Goal of this workflow: a density of 7.408 g/cm³ (within 0.200 g/cm³) for GeSiC2 (P3m1), reached by adjusting the share of Ge replaced by Pb. Each run is a PBEsol calculation in the unnamed code. The settings available for a run are 0, 33.3, 66.7 and 100 %, and nothing in between.

To begin, we calculate at 100 %. The result is 7.718 g/cm³.

With the first run at the end of the range already too high, every remaining candidate lies on one side. The workflow picks 66.7 % and obtains 6.897 g/cm³. The search ends without a match. The target 7.408 g/cm³ lies between the results for 66.7 % and 100 %, which are neighbouring settings, but neither result is within the tolerance. The closest is 100 %, with 7.718 g/cm³. A straight line between the two results reaches the target at about 87 %.